### Minimum direct gap of Al2GaN3 (I-4m2) as a function of biaxial strain in the (001) plane

For Al2GaN3 (I-4m2), the biaxial strain in the (001) plane is sought that gives a minimum direct gap of 3.512 eV to within 0.006 eV. Each setting is evaluated with MS2 in GPAW. Before these calculations, all structures had been relaxed using PBEsol. Runs can be carried out at -3, -2, -1 and 0 %, and at no other settings.

The search begins at 0 %, where the result is 3.473 eV. Because the opening run at the extreme end of the range already produced a value below the target, the search could move in one direction only. At -1 % the result was 3.515 eV. In total two runs were needed, as this result falls within the tolerance.